Goal of this workflow: a mean nearest-neighbour distance of 2.6879 Å (within 0.0009 Å) for AlCdAgTe3 (Cm), reached by adjusting the biaxial strain in the (001) plane. Each run is an HSE06 calculation in VASP. Only the following settings are available for runs: -0.8, 0, +0.8 and +1.6 %.

At 0 %, the first calculation comes out at 2.6761 Å.

So far the value is too low, and stretching a crystal usually moves its atoms apart. That points to +1.6 % as the next setting, and it gives 2.6876 Å. That is close enough to 2.6879 Å, and the search ends after two runs.